The in-plane stress of Al4NiCu3 (P4/mmm) is calculated at several values of biaxial strain in the (110) plane with PET-OMat-S in UPET, until it reaches -1.742 GPa to within 0.300 GPa. Results can only be obtained for -1.5, -0.75, +0.75 and +1.5 %.

The first run, at +0.75 %, gives 1.566 GPa. At this stage the result is too high. It is known that more stretching needs more tensile stress, so the search moved to -1.5 %, which gave -3.623 GPa.

On a linear estimate from the two latest runs, the target lies near -0.68 %. The nearest setting is -0.75 %, giving -1.757 GPa. This meets the target within the tolerance, so the search is complete after three runs.